This section finds the thickness of a hydrogen-capped film with (11-20) faces at which the minimum direct gap of SiGe3 (P3m1) comes to 3.1 eV, within 0.1 eV, using calculations with HSE06 in VASP. Before these calculations, the structures were relaxed with a different method, PBEsol. Calculations are available only at 5.9, 7.9, 9.9 and 11.8 Å.

The first run, at 9.9 Å, gives 2.1 eV. Too low so far. A second run at 7.9 Å is needed to see which way to go, and it gives 2.5 eV.

That moved toward the target without reaching it. The next run goes further, to 5.9 Å, and gives 3.1 eV. The result is within the tolerance, and with that the search is complete after three runs.